The aim is to find the biaxial strain in the (0001) plane at which the mean nearest-neighbour distance of Pb2SeS (R-3m) equals 3.0367 Å to within 0.0020 Å. Calculations were performed with PET-MAD-S 1.6 in UPET. Within this data set, the setting takes the values 0, +1.5, +3 and +4.5 % only.

A first run was made at 0 %. It gives 3.0231 Å. The value obtained so far is too low, and stretching a crystal usually moves its atoms apart. The search therefore moved to +1.5 %, where the result is 3.0363 Å. This meets the target within the tolerance, so the search terminates.